Choice of a crystal among crystals of space group P2/m that contain nitrogen by Debye temperature

Which of 12 crystals of space group P2/m that contain nitrogen has a Debye temperature of 471.0 K, within 10.0 K? The Debye temperature is calculated with SevenNet-l3i5 in SevenNet, one candidate at a time. The mean atomic mass of each candidate is already known:

```json
[
  {"candidate": "YScGaInN4", "mean atomic mass (u)": 46.80},
  {"candidate": "HfWMo2N4", "mean atomic mass (u)": 76.28},
  {"candidate": "Sc2AlInN4", "mean atomic mass (u)": 35.97},
  {"candidate": "YScAl2N4", "mean atomic mass (u)": 30.48},
  {"candidate": "Zr6HfTiN8", "mean atomic mass (u)": 55.36},
  {"candidate": "YSc2AlN4", "mean atomic mass (u)": 32.73},
  {"candidate": "HfTiTa2N4", "mean atomic mass (u)": 80.54},
  {"candidate": "HfTiCr2N4", "mean atomic mass (u)": 48.30},
  {"candidate": "TiMo3N4", "mean atomic mass (u)": 48.97},
  {"candidate": "YSc4GaN6", "mean atomic mass (u)": 35.21},
  {"candidate": "YAl2GaN4", "mean atomic mass (u)": 33.58},
  {"candidate": "YAl2InN4", "mean atomic mass (u)": 39.21}
]
```

The search is guided by a trend seen in earlier results for crystals of space group P2/m that contain nitrogen: where the mean atomic mass is higher, the Debye temperature is mostly lower.

First comes Zr6HfTiN8. Its Debye temperature is 579.1 K.

To lower the result, a crystal with a higher mean atomic mass is taken: HfWMo2N4 (76.28 u). Its result is 471.1 K.

This crystal meets the target of 471.0 K within the tolerance and is the one that was looked for.